Finding the strain along [110] under uniaxial stress that gives LiPt7 (Fm-3m) a chosen density

The question is which strain along [110] under uniaxial stress brings the density of LiPt7 (Fm-3m) to 18.815 g/cm³, within 0.007 g/cm³. Runs with PET-OMat-S in UPET 0.3.1 are used to find it. Only the settings -0.8, 0, +0.8 and +1.6 % are accessible in the calculations.

A first calculation is made at 0 %. It yields 18.857 g/cm³.

It is known that stretching a crystal usually lowers its density. With the current value too high, this fixes the side on which the next setting lies. The run at +1.6 % gave 18.770 g/cm³.

Drawing a straight line through the last two points places the target near +0.77 %. At +0.8 %, the nearest setting, the result is 18.811 g/cm³.

The result meets the target of 18.815 g/cm³ within the tolerance. No further run is needed, and the search ends after three runs.